**Dependence of the band gap of As2Se3 (single layer) on share of Se replaced by S**

Target: a band gap of 2.587 eV for As2Se3 (single layer), to within 0.030 eV. Variable: share of Se replaced by S. Calculations: r2SCAN, VASP 6.6.1. Lattice parameters and atomic positions come from an earlier relaxation with PBE. Calculations are available only at 0, 33.3, 50, 83.3 and 100 %.

At 83.3 %, the calculation yields 2.475 eV. The result lies below the target. To find out which way the value moves, a run at 50 % is made, giving 2.265 eV.

The last step moved the value away from the target. The next run is therefore on the other side, at 100 %, and gives 2.584 eV. This satisfies the tolerance for the target value 2.587 eV, and the search ends after three runs.